We seek, among 11 crystals that contain aluminium, a crystal whose bulk modulus is 50.19 GPa to within 6.00 GPa. Each candidate is calculated in turn using PBE in ABINIT.

The formation energy of each candidate is known from earlier calculations and is listed below.

| candidate | structure | formation energy (eV/atom) |
|---|---|---|
| AlN | wurtzite | -1.4138 |
| AlGaInP3 | P3m1 | -0.4029 |
| AlSb | zinc blende | -0.1754 |
| ScAl2GaN4 | Pm | -1.1703 |
| Al3BAs2P2 | Pmm2 | -0.3027 |
| NbAlO4 | Cmmm | -2.7303 |
| AlGaBiSb | Pmm2 | -0.0566 |
| Al5GaN6 | P31m | -1.2540 |
| AlInHg | half-Heusler | 0.1647 |
| ScAl2InN4 | P3m1 | -0.9832 |
| Al2PN | P3m1 | -0.6823 |

Among crystals that contain aluminium, a higher formation energy mostly goes with a lower bulk modulus, according to earlier results. The search uses this rule.

The first run concerns Al5GaN6 and gives 190.14 GPa. The value exceeds the target, so the choice moves to a higher formation energy. AlInHg (0.1647 eV/atom) gives 41.01 GPa. A linear estimate based on the last two runs points to a formation energy of about 0.0774 eV/atom. AlGaBiSb, at -0.0566 eV/atom, is the nearest remaining choice and gives 41.67 GPa. The result falls short of the target. We therefore choose AlSb, whose formation energy is lower (-0.1754 eV/atom), and obtain 49.33 GPa. The search therefore ends with this crystal.